**Finding a crystal with the wanted density among crystals that contain iodine**

Which of 11 crystals that contain iodine has a density of 7.373 g/cm³, within 0.100 g/cm³? We calculate the density one candidate at a time with WC in Quantum ESPRESSO 7.5.

For every candidate, the mean atomic mass is known in advance. Here they are:

| candidate | structure | mean atomic mass (u) |
|---|---|---|
| KI | rock salt | 83.0 |
| CsI | rock salt | 129.9 |
| NaAgIBr | R3m | 84.4 |
| In4I2BrCl | Cm | 103.6 |
| La2I3Br3 | P-6 | 112.3 |
| TlAgI2 | I4/mcm | 141.5 |
| InAgI2 | I4/mcm | 119.1 |
| BaSrIN | R3m | 91.5 |
| CsPbI3 | Pnma | 144.2 |
| CsBaI3 | Pnma | 130.2 |
| InTlAg2I4 | I422 | 130.3 |

For crystals that contain iodine, earlier calculations suggest that the mean atomic mass and the density tend to rise together: a higher mean atomic mass mostly means a higher density. That guides which candidate to try. The first candidate is In4I2BrCl, and its density comes out as 5.372 g/cm³. Below the target. TlAgI2 has a higher mean atomic mass, 141.5 u, and gives 7.389 g/cm³. This crystal meets the requirement, which finishes the search after two runs.